This search looks for the strain along [001] under uniaxial stress at which the minimum direct gap of Si2GeSn (P-4m2) comes to 0.475 eV, to within 0.005 eV. r2SCAN calculations, run in VASP. Runs are possible only at -3, -2, -1 and 0 %.

First run at −2 % gives 0.385 eV. The value falls short of the target. A probe at −1 % returns 0.465 eV.

Moving further in the same direction, to 0 %: 0.477 eV. The target is met within tolerance after three runs. No further runs.